## Matching a desired defect formation energy within gallium vacancies

To find which of 10 gallium vacancies has a defect formation energy of 9.07 eV within 0.20 eV, calculations with LDA in VASP were carried out candidate by candidate.

The outward shift of the neighbours of each candidate, as known from earlier calculations, is listed in the following table.

```
candidate   crystal structure                                      defect  mean outward shift of neighbours (Å)
AlGa2In2N5                R3m  Ga vacancy (site 2 of 2), cell of 39 atoms                                   0.1
ScZnGaO4                  R3m                Ga vacancy, cell of 27 atoms                                   0.2
GaInN2                   P3m1  Ga vacancy (site 1 of 3), cell of 35 atoms                                   0.3
Mg2AlGa3O8               Imm2  Ga vacancy (6-fold site), cell of 27 atoms                                   0.1
Ga3AsP2                 I-4m2  Ga vacancy (next to 4 P), cell of 29 atoms                                  -0.2
Al2Ga3InN6                 Cm  Ga vacancy (site 1 of 3), cell of 35 atoms                                   0.2
GaAlN2                   P3m1                Ga vacancy, cell of 35 atoms                                   0.2
GaInAs2                 P-4m2                Ga vacancy, cell of 31 atoms                                  -0.3
GaAlP2                  P-4m2                Ga vacancy, cell of 31 atoms                                  -0.2
GaInO3                    R3c                Ga vacancy, cell of 39 atoms                                   0.2
```

Earlier results for gallium vacancies show that those with a larger outward shift of the neighbours mostly have a higher defect formation energy. This relation was used to guide the choice of candidates.

The calculation for the Ga vacancy in Ga3AsP2, taken first, gave 4.20 eV. As the value fell short of the target, the Ga vacancy in ScZnGaO4, whose outward shift of the neighbours is larger at 0.2 Å, was calculated next and gave 9.00 eV. The result matches the target of 9.07 eV, and the search among the crystals was ended.